The biaxial strain in the (100) plane at which Sr2CaTi2O7 (I4mm) has a mean nearest-neighbour distance of 2.1078 Å (tolerance 0.0010 Å) is determined from a series of PET-MAD-S 1.6 calculations with UPET 0.3.1. Calculations are available only at 0, +0.75, +1.5 and +2.25 %.

At 0 %, the calculation yields 2.0816 Å.

The result is too low. The next setting, +1.5 %, was taken on the side indicated by the fact that stretching a crystal usually moves its atoms apart. It gave 2.0985 Å.

By a linear estimate from the two latest runs, the target lies at about +2.33 %. The run is made at +2.25 %, the nearest possible setting, and gives 2.1075 Å.

This meets the target within the tolerance. No further runs were made.

Below, each run described above appears in the order it was made.

| strain (%) | mean nearest-neighbour distance (Å) |
|---|---|
| 0 | 2.0816 |
| 1.5 | 2.0985 |
| 2.25 | 2.1075 |